## GaGe2BiTe5 (P3m1): setting the density by way of the strain along [1-100] under uniaxial stress

Here the task is to find which strain along [1-100] under uniaxial stress gives GaGe2BiTe5 (P3m1) a density of 6.70 g/cm³, within 0.01 g/cm³, and r2SCAN+rVV10 calculations in VASP do the work. Keep in mind, though, that runs are possible at 0, +1, +2 and +3 % and nowhere in between.

The first run is at +2 %, and it comes out at 6.67 g/cm³. The value so far is too low, and since stretching a crystal usually lowers its density, the next setting to try is +1 %, which gives 6.70 g/cm³. That is close enough, and with two runs made the search is finished.